**Target minimum optical phonon frequency for NbRh3 (Cu3Au type): search over biaxial strain in the (111) plane**

Calculations with PBEsol in the unnamed code are used to determine the biaxial strain in the (111) plane at which the minimum optical phonon frequency of NbRh3 (Cu3Au type) equals 145.0 cm⁻¹, within 0.5 cm⁻¹. Runs can be performed at -3, -2, -1 and 0 %, and at no other setting.

A first calculation at 0 % gives 155.0 cm⁻¹. The first run used the extreme setting at one end of the available range, and its value was already too high. Only settings on one side of it could therefore bring the value down, and the next run used −1 %, which gave 152.8 cm⁻¹. Moving further in the same direction, the next run at −2 % gives 149.5 cm⁻¹, since the last step was not sufficient. From a straight line through the two latest runs, the target lies at about −3.4 %. The nearest setting available is −3 %. It gives 145.2 cm⁻¹. This meets the target within the tolerance. In total, four runs were needed.